Adjusting the pressure to set the lattice parameter c of Ga4As3P (P3m1)

The question here is at which pressure the lattice parameter c of Ga4As3P (P3m1) reaches 12.89 Å, within 0.02 Å. We answer it with PBE calculations in VASP. We can run the calculation at 0, 1.5, 3, 4.5 and 6 GPa, and at no other setting.

We start at 0 GPa and obtain 13.21 Å.

The result so far is too high, and pressure usually shortens the lattice parameters. On that basis the search continues with 3 GPa, which returns 13.03 Å.

From the last two runs, a linear estimate gives about 5.3 GPa. At 6 GPa, the nearest available setting, the result is 12.88 Å.

That is close enough to the target of 12.89 Å, and the search stops after three runs.